This search looks for the biaxial strain in the (0001) plane that brings the volume per atom of Ru3WO8 (R-3) to 9.723 Å³, within 0.010 Å³, using PBEsol in VASP. Runs are possible only at 0, +0.8, +1.6 and +2.4 %.

Starting at 0 %: 9.580 Å³. Next run: +0.8 %, chosen because the value is too low and stretching a crystal usually gives it more volume. It gives 9.657 Å³. A linear estimate from the last two runs points to about +1.49 %. The closest available setting, +1.6 %, gives 9.728 Å³. Target reached within the tolerance after three runs, so no further runs are needed.